The aim is to find the thickness of a film with (0001) faces at which BeF2 (P3_121) has a band gap of 7.224 eV (tolerance 0.006 eV). Calculations were run with PBE+D3 in Quantum ESPRESSO. The crystal structures had been relaxed beforehand with r2SCAN, not with the method used for these calculations. The available settings are limited to 5.3, 7, 8.8 and 10.6 Å.

At 10.6 Å, the starting point, the result is 7.197 eV.

An undershoot at the very first run, which used the outermost setting, leaves a single direction open. Moving one step in that direction, to 8.8 Å, gives 7.223 eV. That lies close enough to 7.224 eV, and the search stops after two runs.